Which of 14 crystals that contain magnesium has a Debye temperature of 399.9 K, within 20.0 K? We calculate the Debye temperature for one candidate at a time, using MACE-MPA-0 in MACE.

Earlier calculations give the volume per atom of each candidate. The table below lists these values.

```
candidate     structure  volume per atom (Å³)
MgZn2Cd3O6         P31m                14.562
Li2Mg3Au          P-3m1                18.182
MgGa6Fe6         P6/mmm                14.069
Mg2CdHg3O6         C2/m                15.023
Mg2ZnCdCu2O6         Cm                12.832
MgSn2PbO6            R3                13.351
MgSnS3               Cm                22.658
Mg5SeS4              Cm                24.047
MgCd4Te5           Imm2                36.391
MgO           rock salt                 9.640
Li4MgPbO4          C2/m                12.146
MgZr2As3Cl       P4/mmm                22.329
SrCa3Mg8           P3m1                29.121
Mg4SiSnO8         F-43m                10.807
```

We can make use of earlier results for crystals that contain magnesium. In those, the volume per atom and the Debye temperature mostly move in opposite directions, so a larger volume per atom points to a lower Debye temperature.

The first candidate is Li2Mg3Au, which gives 300.8 K.

The value is below the target. We therefore choose MgGa6Fe6, which has a smaller volume per atom of 14.069 Å³, and obtain 400.7 K.

This is within the tolerance of the target, so this crystal is the one we were looking for.